Our task concerns Si3N4 (P6_3/m). We look for the share of Si replaced by Pb at which its maximum gap near the Fermi level is 3.17 eV, within 0.10 eV. The calculations use HSE06 and run in VASP 6.6.1. Keep in mind that only a few settings are available. They are 0, 4.17, 8.33 and 16.67 %.

Let us start with 0 %. The result is 5.81 eV. The first run sat at one end of the range of settings, and its result came out too high. That leaves settings on one side only. The next run, at 8.33 %, gives 4.15 eV. A straight line through the two latest points crosses the target at roughly 13.2 %. So we go to 16.67 %, the nearest setting. This gives 3.15 eV. This is within the tolerance. So the search stops here.

The next table repeats each run from the steps above. The rows follow the order of the runs.

| share replaced (%) | max. gap near the Fermi level (eV) |
|---|---|
| 0 | 5.81 |
| 8.33 | 4.15 |
| 16.67 | 3.15 |